## A search among films that contain iron for a given net spin moment per atom

We look for a crystal among 14 films that contain iron whose net spin moment per atom is 1.079 μB, to within 0.060 μB. Each candidate is calculated in turn with PBEsol, using Quantum ESPRESSO. The following table lists the density of states near the Fermi level of each candidate, taken from earlier calculations.

| candidate | crystal structure | film | DOS within 0.2 eV of the Fermi level (states/eV per atom) |
|---|---|---|---|
| FeCo2Ni(110) | P4/mmm | 3.5 Å | 1.313 |
| Fe2PdRu(110) | P4/mmm | 4.2 Å | 1.473 |
| NaFe2Sb2(100) | I4/mmm | 3.5 Å | 0.489 |
| Ga2Fe5B3(001) | – | 7 Å, Ga at the surface | 0.708 |
| FeCoSi(110) | – | 8 Å, Fe at the surface | 0.873 |
| FeCo(001) | P2/c | 8.0 Å | 0.954 |
| Fe13Mo2(111) | – | 12 Å, Mo at the surface | 0.797 |
| LiFeO2(11-20) | R-3m | 8.4 Å | 0.506 |
| MgFeCoO3(001) | – | 13 Å, Co at the surface | 0.709 |
| Fe2Ni(110) | I4/mmm | 8.6 Å | 0.984 |
| MnFeB2(010) | Pmc2_1 | 4.0 Å | 0.762 |
| Fe2SiGe(001) | P2_1 | 4.5 Å | 0.724 |
| FeCoB(110) | Fmmm | 7.1 Å | 0.738 |
| MnFe3NiPt(110) | P4mm | 3.6 Å | 1.112 |

For films that contain iron, previous results indicate that the net spin moment per atom is mostly larger where the density of states near the Fermi level is higher. This trend is used to choose candidates.

The search begins with NaFe2Sb2(100). Its calculated net spin moment per atom is 1.003 μB. Since the value is too low, the next candidate is LiFeO2(11-20), with a higher density of states near the Fermi level of 0.506 states/eV per atom. Its result is 0.583 μB. For LiFeO2(11-20) the value moved the wrong way, which shows that the density of states near the Fermi level is not the only factor. The search continues from here. Since the value is too low, the next candidate is Fe2SiGe(001), with a higher density of states near the Fermi level of 0.724 states/eV per atom. Its result is 0.877 μB. A straight line through the last two results places the target at a density of states near the Fermi level of about 0.874 states/eV per atom. The closest remaining candidate is FeCoSi(110) (0.873 states/eV per atom), which gives 1.075 μB. This is the crystal that was looked for, so the search ends here.